Question for this entry: which of the 13 crystals that contain boron reaches a band gap of 3.320 eV (within 0.200 eV)? Each candidate gets its own LDA calculation in FLEUR MaX-R8.1. Geometries: relaxed earlier with rVV10, then kept fixed for these calculations. The mean atomic mass is already known for every candidate and is listed below.

| candidate | structure | mean atomic mass (u) |
|---|---|---|
| InHgB2C2 | P-3m1 | 60.2 |
| BP | zinc blende | 20.9 |
| BN | P6_3/mmc | 12.4 |
| BN | rock salt | 12.4 |
| BP | P-6m2 | 20.9 |
| BN | R3m | 12.4 |
| BN | P-6m2 | 12.4 |
| B2SbN | P-3m1 | 39.3 |
| BP | P6_3/mmc | 20.9 |
| AlBN2 | P-6m2 | 16.5 |
| B2PN | P-3m1 | 16.7 |
| BSbN2 | P-6m2 | 40.1 |
| LiHgB2C2 | P-3m1 | 42.2 |

For crystals that contain boron, earlier results suggest that when the mean atomic mass is higher, the band gap is mostly smaller. That guides my next pick.

Starting with InHgB2C2, I get a band gap of 0.000 eV. The result is below the target, so I picked BP (zinc blende), with a lower mean atomic mass of 20.9 u. Result: 1.212 eV. To bring the value up I chose BN (P6_3/mmc), whose mean atomic mass of 12.4 u is lower. Its result is 3.447 eV. Good enough: this crystal meets the target, and it took three runs.